Among 8 crystals that contain lithium, the aim is to find a crystal with a maximum zone-centre phonon frequency without LO shift of 968.17 cm⁻¹, within 20.00 cm⁻¹. The calculations use PBEsol in VASP 6.6.1 and treat one candidate at a time. For each candidate, the volume per atom is already known from earlier calculations and is given below.

```
candidate      structure  volume per atom (Å³)
Li4AgF5             C2/m                   9.7
LiInO             P4/mmm                  13.2
Na7LiO4             C2/m                  15.2
Li3GaPbTe4         P-43m                  30.4
Cs2LiLuCl6         Fm-3m                  27.2
LiZnP       half-Heusler                  15.2
LiSiBO4              I-4                   9.5
LiAlGeO4             I-4                  12.2
```

Since earlier results for crystals that contain lithium show that those with a larger volume per atom mostly have a lower maximum zone-centre phonon frequency without LO shift, the volume per atom of each candidate offered a guide to where its maximum zone-centre phonon frequency without LO shift would lie. LiZnP is calculated first. Its maximum zone-centre phonon frequency without LO shift is 378.15 cm⁻¹. The result lies below the target. The next candidate therefore has a smaller volume per atom: LiSiBO4, at 9.5 Å³, which gives 976.16 cm⁻¹. The search ends here, as this crystal is the one that was looked for.